### Which of the crystals of space group Fd-3m meets a target density

Here the question is which of 15 crystals of space group Fd-3m reaches a density of 7.244 g/cm³, within 0.200 g/cm³. We answer it by calculating one candidate after another with PET-MAD-S 1.6 in UPET.

The table below lists the mean atomic mass of each candidate, which is already known.

\begin{tabular}{lr}
\hline
candidate & mean atomic mass (u) \\
\hline
AlCu & 45.3 \\
In2Ge2O7 & 44.3 \\
AlCd & 69.7 \\
Ta2Cd2O7 & 63.5 \\
RbOs2O6 & 62.4 \\
Sc2C & 34.0 \\
LiTl & 105.7 \\
La2Ti2O7 & 44.1 \\
TaNbC2 & 74.5 \\
Ta2C & 124.6 \\
Pb2SeS & 131.4 \\
Ag2BrCl & 82.8 \\
La2Zr2O7 & 52.0 \\
La2Hf2O7 & 67.9 \\
Cu & 63.5 \\
\hline
\end{tabular}

Earlier results for crystals of space group Fd-3m show that those with a higher mean atomic mass mostly have a higher density, and this guides the choice of the next candidate.

1. For the first candidate, TaNbC2, the calculation gives 11.024 g/cm³.
2. To bring the result down, the next candidate is Sc2C, whose mean atomic mass of 34.0 u is lower. It gives 3.241 g/cm³.
3. A linear estimate calls for a mean atomic mass of about 54.8 u. The nearest candidate still untried is La2Zr2O7, at 52.0 u, and its result is 6.039 g/cm³.
4. From the last two results, a linear estimate places the target at a mean atomic mass of about 59.8 u. We choose RbOs2O6, whose mean atomic mass of 62.4 u is nearest, and obtain 7.232 g/cm³.

With 7.232 g/cm³, RbOs2O6 meets the target after four runs.